Finding the strain along [001] under uniaxial stress that sets the volume per atom of SiGe2Sn (Pm)

For SiGe2Sn (Pm), we search for the strain along [001] under uniaxial stress that gives a volume per atom of 24.517 Å³ within 0.030 Å³. The runs use PBEsol in GPAW. Calculations are available only at -2, -1, 0, +1 and +2 %.

Run one uses 0 % and gives 24.647 Å³. The current result is too high. It is known that stretching a crystal usually gives it more volume. The search therefore moves to -2 %, which gives 24.376 Å³. A straight line through the last two points meets the target near -1.0 %. We take -1 %, the nearest setting, which gives 24.500 Å³. The result lies within the tolerance. The search ends after three runs.